**Screening crystals of space group P6/mmm by quasiparticle mass enhancement**

Using PBEsol+DMFT in w2dynamics, we searched among 12 crystals of space group P6/mmm for one whose quasiparticle mass enhancement is 2.1, allowing a deviation of 0.1, and calculated the candidates one by one. All calculations start from structures that had previously been relaxed with PBEsol. DMFT describes the paramagnet at 600 K.

Previous calculations provide the maximum instantaneous d-shell moment for all candidates, which are summarised in the table that follows.

```
candidate  max. instantaneous moment of a d shell (μB)
Fe3Ge2Pb                                           1.9
GaRu3Ge2                                           1.5
FePb                                               2.3
RuSn                                               1.5
CoPb                                               1.4
FeSi                                               1.8
FeSn                                               2.1
CrB2                                               2.0
CoSn                                               1.4
GaCo3Ge2                                           1.4
FeGe                                               1.9
Mn3ZnGe2                                           2.5
```

For crystals of space group P6/mmm, previous results indicate that the quasiparticle mass enhancement tends to be larger where the maximum instantaneous d-shell moment is larger, and the choice of the next candidate followed this trend. The first candidate was GaRu3Ge2, whose quasiparticle mass enhancement came out as 1.3. As that fell short of the target, FeSi followed, a crystal with a larger maximum instantaneous d-shell moment (1.8 μB), and it gave 2.1. With this result the sought crystal had been found, and no further candidates were examined.